### The longitudinal speed of sound of Al (fcc) as a function of share of Al replaced by Ag

At which share of Al replaced by Ag the longitudinal speed of sound of Al (fcc) reaches 4.2 km/s, within 0.1 km/s, is determined below by a series of PET-OMAD-S calculations in UPET 0.3.1. The available runs are restricted to the settings 0, 25, 50, 75 and 100 %.

A first calculation at 0 % gives 6.9 km/s.
Because the initial run was made at the extreme setting and its value was too high, the search could continue in one direction only. At 50 % the value is 4.2 km/s.
With this result the target of 4.2 km/s is met within the tolerance, and the search ends.